# Selection of a crystal with a given band gap from a set of crystals that contain tellurium

Among 12 crystals that contain tellurium, the one with a band gap of 2.632 eV, within 0.100 eV, is sought. The band gap is calculated for one candidate at a time with DD-RSH-CAM in the unnamed plane-wave code. The crystal structures were relaxed beforehand with r2SCAN.

The candidates are listed below together with their mean atomic masses, which are known in advance.

```
candidate       structure  mean atomic mass (u)
MgCdTe2             I-42d                  98.0
ZnBeTe2               R3m                  82.4
WTeO6                 R-3                  50.9
ZnPbTe2             P-4m2                 131.9
Zn3Be3TeSe5            Cm                  62.1
ZnBeTeSe               P1                  70.2
Al2TeSe4             I4/m                  71.1
PbTe          zinc blende                 167.4
CdTe                  R3m                 120.0
TeSO6                 R-3                  32.0
TeSeO6                R-3                  37.8
Zn3Be3Te4Se2           P1                  74.3
```

Earlier results for crystals that contain tellurium show that those with a higher mean atomic mass mostly have a smaller band gap. This was used to guide the choice of candidates.

1. The first candidate is Zn3Be3Te4Se2, for which a band gap of 3.041 eV is obtained.
2. As the value exceeds the target, a candidate with a higher mean atomic mass is chosen, namely ZnBeTe2 (82.4 u), which yields 2.842 eV.
3. With the result above the target, MgCdTe2 is selected next for its higher mean atomic mass of 98.0 u. This yields 2.780 eV.
4. Assuming a linear relation between the last two points, the target corresponds to a mean atomic mass of roughly 135.2 u. Among the candidates left, ZnPbTe2 is closest at 131.9 u, and it yields 0.836 eV.
5. As the value falls short of the target, a candidate with a lower mean atomic mass is chosen, namely CdTe (120.0 u), which yields 1.817 eV.

The search was concluded without a match. The mean atomic mass required to reach 2.632 eV was estimated from the preceding results and the guiding rule to lie between 98.0 u and 120.0 u, but none of the untried candidates has a value in that range. The nearest value, 2.780 eV, was found for MgCdTe2.